# Finding the biaxial strain in the (0001) plane at which Cr7W6 (R-3m) has the wanted strain normal to the plane

At which biaxial strain in the (0001) plane does Cr7W6 (R-3m) reach a strain normal to the plane of 0.6 %, within 0.1 %? We settle this with PBE calculations done in the unnamed code. The calculations can be done at -1.5, -0.75, +0.75 and +1.5 % and at no other settings.

At −1.5 %, the starting point, the result is 1.3 %.

Our current value was too high. Physics helps here: a crystal that is stretched in a plane usually gets thinner across it. That fixes the side of the next setting, −0.75 %, and the run there gave 0.6 %.

That meets the target of 0.6 % within the tolerance, which ends the search after two runs.